Which strain along [1-100] under uniaxial stress brings the volume per atom of NbSiC2 (P3m1) to 12.053 Å³, within 0.010 Å³? PBEsol calculations in Quantum ESPRESSO 7.5 give the answer. Calculations can be done at -1.5, -0.75, 0, +0.75 and +1.5 % and at no other settings.

Starting at +1.5 % gives 12.198 Å³. Stretching a crystal usually gives it more volume. With the current value too high, the next setting is +0.75 %, which yields 12.149 Å³. From the last two runs, a straight line points to about -0.72 %. Running at the nearest setting, -0.75 %, gives 12.052 Å³. With this result inside the tolerance, the search is complete.

For reference, here are all runs described above, in the order they were made:

```
strain (%)  volume per atom (Å³)
1.5                       12.198
0.75                      12.149
-0.75                     12.052
```